The aim of this search is to find the strain along [0001] under uniaxial stress at which the minimum direct gap of InAlN2 (P3m1) reaches 1.627 eV, within 0.020 eV. The question is answered with G0W0@PBE calculations in VASP. The crystal structures were not relaxed with the method used for the properties but, in a preceding step, with PBE. The calculations are possible at the settings -1, 0, +1 and +2 % and at no others.

As a starting point, a run at −1 % yields 1.855 eV. The search began at one of the two extreme settings, and the value obtained there was too high. This leaves only the settings on a single side as options, and +1 % was run next. It gave 1.639 eV. With this result the target of 1.627 eV is met within the tolerance, and the search ends.